The task is to find the share of Se replaced by Te at which Pt3Se4S2 (single layer) has a band gap of 0.73 eV, to within 0.04 eV. The calculations use LDA in GPAW 26.7.0. Keep in mind that the structures were not relaxed with the same method: the relaxation was done with r2SCAN. Keep in mind that runs are possible only at 0, 25, 50, 75 and 100 %.

Our first calculation is at 0 %. It gives 1.28 eV. With the first run at one end of the range giving too high a value, the search can only continue toward the other end. The next step is 50 %, which yields 0.71 eV. This matches the target of 0.73 eV within the tolerance, so the search stops after two runs. By interpolation, the setting for exactly 0.73 eV is about 48.2 %.